### Identification of a crystal with a prescribed minimum direct gap among crystals that contain magnesium

Among 10 crystals that contain magnesium, the one with a minimum direct gap of 1.24 eV, within 0.06 eV, is sought. The minimum direct gap is calculated for one candidate at a time with PBEsol+D3(BJ) in Quantum ESPRESSO. The structures used here were obtained from a previous relaxation with PBEsol. The candidates are listed below together with their mean atomic masses, which are known in advance.

| candidate | structure | mean atomic mass (u) |
|---|---|---|
| MgZnCd2S4 | P3m1 | 55 |
| MgCdTe2 | P3m1 | 98 |
| MgZn2O3 | Cmc2_1 | 34 |
| Mg8SeS7 | P3m1 | 31 |
| MgZn3S4 | P3m1 | 44 |
| Mg3CdF8 | Cmmm | 28 |
| MgCdSn2O6 | R3 | 47 |
| Mg3ZnSe4 | C2/m | 57 |
| Mg5Cd3S8 | P222 | 45 |
| Mg6TeSeS4 | P3m1 | 40 |

In earlier results for crystals that contain magnesium, the mean atomic mass and the minimum direct gap mostly change in opposite directions. This relation, limited to crystals that contain magnesium, served as a guide in the search.

The search is started with Mg3CdF8, which gives 5.23 eV. Since the value is too high, the search moves to a higher mean atomic mass. For MgCdTe2, with 98 u, 1.27 eV is obtained. This is within the tolerance of the target, 1.24 eV, and this crystal is therefore identified as the one sought. The search ended after two runs.